Target: a minimum direct gap of 1.26 eV for ZnCd3SeS3 (R3m), with a tolerance of 0.01 eV. We vary the biaxial strain in the (10-10) plane and calculate each case with PBEsol+D3 in SIESTA 5.4.2. Only 0, +0.8, +1.6 and +2.4 % are possible settings for a run here.

The first calculation is at +0.8 %, and it gives 1.19 eV.

The value falls short, but one run gives no direction. At +2.4 % we get 1.04 eV.

Drawing a line through the last two points puts the target near +0.05 %. We take 0 %, the closest option, and get 1.26 eV.

That is inside the tolerance. No further runs are needed.